**Finding the biaxial strain in the (001) plane that gives WO3 (ReO3 type) a chosen density**

The aim is to find the biaxial strain in the (001) plane giving WO3 (ReO3 type) a density of 6.907 g/cm³, accurate to 0.010 g/cm³. Each run is a PBEsol calculation in GPAW. We can run calculations at -1, -0.5, 0, +0.5 and +1 % and at no other settings.

A first calculation at 0 % yields 7.009 g/cm³. So far the result is too high, and we know that stretching a crystal usually lowers its density. That points to +1 % as the next setting. It gives 6.881 g/cm³. The runs at 0 % and +1 % lie on either side of the target, so the next one is at +0.5 %, between them, giving 6.945 g/cm³. Between the neighbouring settings +0.5 % and +1 % the result crosses 6.907 g/cm³, but neither run is within the tolerance, so no available setting will do. The closest result is 6.881 g/cm³, from +1 %. A linear estimate places the target at about +0.80 %.